For InTe (P6_3/mmc), at which biaxial strain in the (0001) plane does the minimum direct gap come to 0.875 eV within 0.040 eV? This is settled by HSE06@PBE calculations in GPAW 26.7.0. The crystal structures had been relaxed beforehand with PBE+D3(BJ). Only -3.6, -2.4, -1.2 and 0 % are on offer as run settings.

First run at −3.6 %: 1.554 eV.

As the opening run used the end-most setting and the result was too high, the search can only go one way from here. −2.4 % gave 1.322 eV.

By a linear estimate the target sits at about −0.1 %, so the next run is at the nearest available setting, 0 %. Result: 0.850 eV.

Inside the tolerance, so no further runs are needed. Three runs in all.